Which of the 12 films with (0001) faces has an ionisation energy within 0.200 eV of 4.600 eV? I calculated the candidates in turn with HSE06@PBE, using GPAW. Structural relaxation was carried out separately, with r2SCAN, prior to these calculations. From earlier calculations, the band gap is already available for all candidates:

```
candidate,crystal structure,film,band gap (eV)
Si2Ge2Cl(0001),–,"13 Å, H-capped, Cl at the surface",1.118
BeF2(0001),P3_121,8.8 Å,9.442
LuOF(0001),R-3m,12.4 Å,6.143
LaCl3(0001),P6_3/m,6.6 Å,6.452
SiGe(0001),P-6m2,"19.4 Å, H-capped",1.123
Na3Sb(0001),P6_3/mmc,4.8 Å,1.097
SiSn(0001),P-6m2,"7.0 Å, H-capped",1.052
Ga2O3(0001),R-3c,6.7 Å,4.729
SiO2(0001),P3_221,12.7 Å,5.801
SnO2(0001),P3_221,14.6 Å,3.256
C(0001),P6_3/mmc,"6.2 Å, H-capped",3.358
Si3As3N(0001),P6_3/m,9.6 Å,1.690
```

Earlier results for films with (0001) faces show that those with a larger band gap mostly also have a higher ionisation energy, and this is used to guide the choice of candidates. The calculation for Si2Ge2Cl(0001), the first candidate, gives 6.227 eV. Since the result is above the target, I chose a crystal with a smaller band gap, namely SiSn(0001) (1.052 eV), which gave 4.773 eV. This is the crystal in question, and the search ends after two runs.